**Locating the pressure at which TiWCN (P3) attains a given mean nearest-neighbour distance**

At which pressure does the mean nearest-neighbour distance of TiWCN (P3) come to 2.0345 Å, within 0.0008 Å? This was determined from PBE calculations performed in VASP. Runs are available at 0, 2.5, 5 and 10 GPa and at no other settings.

The first run was performed at 10 GPa and gave 2.0264 Å. The current result was too low, and given that pressure usually brings the atoms closer together, the appropriate next setting was 2.5 GPa. This run returned 2.0386 Å. From a linear estimate through the last two runs, the target should be reached at roughly 5.0 GPa. At 5 GPa, the closest accessible setting, the value was 2.0344 Å. With this value inside the tolerance, the search was concluded.

A complete record of these runs, given in the order in which they were performed, appears in the table below.

| pressure (GPa) | mean nearest-neighbour distance (Å) |
|---|---|
| 10 | 2.0264 |
| 2.5 | 2.0386 |
| 5 | 2.0344 |